This section determines the biaxial strain in the (0001) plane for which AlGaIn2O6 (R3) attains a volume per atom of 10.927 Å³, to within 0.020 Å³, using SevenNet-0 calculations in SevenNet. It should be kept in mind that the runs are restricted to the settings -3, -2, -1 and 0 %.

As a starting point, a run at 0 % yields 11.062 Å³.
So far the value is too high. Since stretching a crystal usually gives it more volume, the next setting should lie on the side that corrects this, and -2 % was chosen. It gave 10.812 Å³.
The last two runs define a straight line that crosses the target at about -1.1 %. Of the available settings, -1 % is closest, and it yields 10.936 Å³.
This result lies close enough to the target, so no further runs are needed.

The following table gathers the runs described above and gives them in the order in which they were done.

| strain (%) | volume per atom (Å³) |
|---|---|
| 0 | 11.062 |
| -2 | 10.812 |
| -1 | 10.936 |